Target: band gap of 3.6 eV ± 0.2 eV among 12 crystals of three elements. Candidates are calculated one by one with G0W0@PBE in VASP. Structures were relaxed beforehand with PBEsol.

Candidates with their known mean atomic mass:

```
candidate     structure  mean atomic mass (u)
Sr3PN             Pm-3m                 61.57
ScAuSn     half-Heusler                120.21
HfPdSi     half-Heusler                104.33
NaNO2              Imm2                 17.25
AlB3N4            P-43m                 14.43
SrMgSe2            R-3m                 67.47
SrNb2O6          P4/mmm                 41.05
Y2TeO2           I4/mmm                 67.48
BaLiAs         P6_3/mmc                 73.06
Al4SbAs3           P3m1                 56.81
ZnGeO3              R3c                 37.20
YGaN2            Pmc2_1                 46.66
```

In earlier results for crystals of three elements, mean atomic mass and band gap mostly move in opposite directions: a higher mean atomic mass goes with a smaller band gap. The next candidate is chosen on that basis.

Starting with YGaN2: 1.9 eV.

To bring the value up, NaNO2 is chosen for its lower mean atomic mass (17.25 u). Result: 6.6 eV.

A straight line through the last two results puts the target at a mean atomic mass of about 36.02 u. Nearest remaining: ZnGeO3 (37.20 u), which gives 3.5 eV.

This crystal matches the target within the tolerance, which ends the search after three runs.